**Which of the crystals that contain phosphorus has the effective electron mass we want**

I used TASK in GPAW to find which of 8 crystals that contain phosphorus reaches an effective electron mass of 0.35 mₑ. The tolerance was 0.01 mₑ, and each run covered one candidate. The crystal structures had been relaxed beforehand with HSE06, a different method from the one used here. The band gap of every candidate is already known from earlier calculations. I have listed them below.

```
candidate    structure  band gap (eV)
InP        zinc blende           1.77
Ag3P         ReO3 type           2.13
MgPbP2           I-42d           1.32
CaMgPb2P4          I-4           1.32
CdSiP2           I-42d           2.11
Cu3P         ReO3 type           0.92
KMg4As2P        P4/mmm           2.18
Na3P         ReO3 type           1.76
```

I went by a trend seen in earlier results for crystals that contain phosphorus. Those with a larger band gap mostly have a larger effective electron mass.

The search began with CaMgPb2P4. That gives 0.29 mₑ.

The value is too low. Next came Na3P, with a larger band gap of 1.76 eV. That gives 0.35 mₑ.

That matches the target of 0.35 mₑ. The search ends with this crystal, after two runs.